**Search among crystals of space group Pmm2 for a target mean nearest-neighbour distance**

The aim was to find, among 16 crystals of space group Pmm2, one whose mean nearest-neighbour distance is 2.52 Å to within 0.02 Å. I used PET-OMat-S in UPET and calculated one candidate at a time. I already had the mean atomic mass for each candidate, as given below.

| candidate | mean atomic mass (u) |
|---|---|
| Ga4SbAs2N | 70.56 |
| AlInBiP | 95.44 |
| Fe2NiPd | 69.20 |
| In6As4PN | 86.13 |
| YSc2InN4 | 43.71 |
| NbWSiC | 79.21 |
| FeNi4Pd2Pt | 87.32 |
| Ga5InP6 | 54.11 |
| In2Ni3Cu2Ag | 80.09 |
| MnCo2Ni4Ru | 63.58 |
| AgAu2Sn | 155.13 |
| Hf2MoGeO8 | 54.46 |
| CoPdSiGe | 66.52 |
| MgCdHg2Te3S | 119.09 |
| Fe4Ni2PdPt | 80.28 |
| TaNbCoRu5 | 104.77 |

Among crystals of space group Pmm2, earlier results show that those with a higher mean atomic mass mostly have a larger mean nearest-neighbour distance. I used this to guide the choice.

A first run for In6As4PN gives 2.49 Å. The result lies below the target, so the next candidate was AlInBiP, with a higher mean atomic mass of 95.44 u. Its result is 2.57 Å. A straight line through the last two results puts the target at a mean atomic mass of about 89.62 u. Of the remaining candidates, FeNi4Pd2Pt comes nearest, at 87.32 u. It gives 2.53 Å. This crystal meets the target of 2.52 Å, and I ended the search here.